Which of 10 crystals that contain tungsten has a formation energy of -0.39 eV/atom, within 0.03 eV/atom? We calculate the formation energy with PET-OMat-S in UPET, one candidate at a time.

Earlier calculations give the mean nearest-neighbour distance of each candidate, listed in the table below.

| candidate | structure | mean nearest-neighbour distance (Å) |
|---|---|---|
| Hf3Al2W3C4 | P-3m1 | 2.2928 |
| Ni2W3 | Immm | 2.6231 |
| Hf3Ga2W3 | R32 | 2.6719 |
| NbW | I4_1/amd | 2.8103 |
| TaAgW2 | Cmm2 | 2.7469 |
| Ni4W | I4/m | 2.5352 |
| NbW4Si7Ge3 | Cm | 2.6387 |
| V7WN8 | P-3m1 | 2.0811 |
| CrWPN | P3m1 | 2.2046 |
| CuW | R-3m | 2.7121 |

To choose the next candidate, we use a trend seen in earlier results for crystals that contain tungsten: those with a larger mean nearest-neighbour distance mostly have a higher formation energy. The first candidate is Hf3Ga2W3, and its formation energy comes out as -0.01 eV/atom. The value is too high, so we choose Ni4W, which has a smaller mean nearest-neighbour distance of 2.5352 Å. The calculation gives -0.11 eV/atom. The last two results, joined by a straight line, point to a mean nearest-neighbour distance of about 2.1524 Å. Among those left, CrWPN is closest at 2.2046 Å. It gives -0.30 eV/atom. Since we are above the target, we move to a smaller mean nearest-neighbour distance and try V7WN8, with a mean nearest-neighbour distance of 2.0811 Å. This gives -1.01 eV/atom. The search ends here without a hit. The rule that guided it, combined with what we computed, points to a mean nearest-neighbour distance somewhere from 2.0811 Å to 2.2046 Å. There is no untried candidate in that interval, so we stop. For the record, the closest result was the one for CrWPN, at -0.30 eV/atom.